## A target Debye temperature among crystals that contain nickel

Here's a search through 14 crystals that contain nickel for a Debye temperature of 301.6 K (tolerance 20.0 K). Each Debye temperature is a PBEsol calculation in the unnamed plane-wave code, done one candidate at a time.

For each candidate, the mean nearest-neighbour distance is already available from earlier calculations:

```
candidate    structure  mean nearest-neighbour distance (Å)
Mg2NiO3           Immm                                2.084
GaNiCu            P3m1                                2.459
In2Ni3Pd         P-6m2                                2.531
TaNi6Si4         P-6m2                                2.278
Al3CoNiRu         P4mm                                2.493
In2Ni3Cu         P-6m2                                2.488
NiIrRu2           P3m1                                2.564
NiCu2Pd3Sn2       Pmmm                                2.683
NiPdSi2         Pmn2_1                                2.332
Al2NiS4           C2/m                                2.350
Ta2Ni3          P4/nmm                                2.567
Al3NiPtIr         P4mm                                2.548
NiPtSiGe        Pmn2_1                                2.365
MgNiO3             R-3                                1.887
```

The earlier results for crystals that contain nickel point to a trend: a larger mean nearest-neighbour distance mostly goes along with a lower Debye temperature. That's what guides the choice here.

The first candidate is GaNiCu, and its Debye temperature comes out at 334.1 K.

Since the result is above the target, I picked a crystal with a larger mean nearest-neighbour distance, In2Ni3Cu with 2.488 Å, and got 345.3 K.

In2Ni3Cu went in the opposite direction to what the mean nearest-neighbour distance suggested, so the mean nearest-neighbour distance is only a rough guide. Since the result is above the target, I picked a crystal with a larger mean nearest-neighbour distance, NiIrRu2 with 2.564 Å, and got 459.6 K.

NiIrRu2 went in the opposite direction to what the mean nearest-neighbour distance suggested, so the mean nearest-neighbour distance is only a rough guide. Since the result is above the target, I picked a crystal with a larger mean nearest-neighbour distance, NiCu2Pd3Sn2 with 2.683 Å, and got 293.2 K.

It's within the tolerance, so this is the one. Total: four runs.